**Which share of Te replaced by S gives GeTe (R3m) the volume per atom we want**

Here's the question. At what share of Te replaced by S does the volume per atom of GeTe (R3m) reach 26.389 Å³, within 0.100 Å³? We answer it with PBE calculations in GPAW. We can't pick any setting we like. We can run at 0, 25, 50, 75 and 100 %, and only there.

Let's begin at 100 %. We get 20.759 Å³. The first run used the extreme setting. Its value came out too low. That leaves one direction. We try 75 % and get 24.354 Å³. A linear estimate from the last two runs says about 61 %. Closest available is 50 %. It gives 26.398 Å³. That is inside the tolerance. We end the search after three runs.